# Search for the thickness of a hydrogen-capped film with (001) faces that gives Si (diamond) the wanted electron affinity

For Si (diamond), the thickness of a hydrogen-capped film with (001) faces was sought at which the calculated electron affinity equals 3.421 eV within 0.030 eV. All runs used vdW-DF-cx in SIESTA 5.4.2. Before these calculations, the structures had been relaxed with PBE. Only the settings 5.5, 8.2, 10.9 and 13.7 Å were accessible in the calculations.

The first run, at 13.7 Å, gives 3.965 eV. At the outermost setting the value already exceeded the target, which leaves settings on one side only. Of these, 10.9 Å is run next, with a result of 3.883 eV. Still short of the target, the search continues further on at 5.5 Å, where the result is 3.409 eV. The result meets the target of 3.421 eV within the tolerance, which ends the search.

Listed in the following table, in the order in which they were carried out, are all runs described above.

| thickness (Å) | electron affinity (eV) |
|---|---|
| 13.7 | 3.965 |
| 10.9 | 3.883 |
| 5.5 | 3.409 |